The task is to find the strain along [110] under uniaxial stress at which TiCu (P4/nmm) has a transverse strain of 0.26 %, within 0.05 %. The runs use EAM in LAMMPS. Only the following settings are available: -1.5, -0.75, +0.75 and +1.5 %.

The first run is at +1.5 %. It gives -0.45 %.

Because a crystal that is stretched in one direction usually shrinks across it and the current value is too low, the next setting to try is -0.75 %. This yields 0.24 %. The result is close enough to the target 0.26 %. No further run is needed.